## Search for the pressure that gives TiNbSiC (R3m) a target volume per atom

At which pressure does the volume per atom of TiNbSiC (R3m) come to 13.302 Å³, within 0.030 Å³? Calculations with PBE, run in VASP 6.6.1, are used to answer this. The available settings are limited to 0, 2.5, 5 and 10 GPa.

A first run at 0 GPa gives 13.672 Å³.
So far the result is too high. It is known that pressure lowers the volume per atom. The next setting was therefore 5 GPa, which gave 13.300 Å³.
This is within the tolerance of the target, and the search ends.
Exactly 13.302 Å³ would be expected at about 4.97 GPa, interpolating between runs.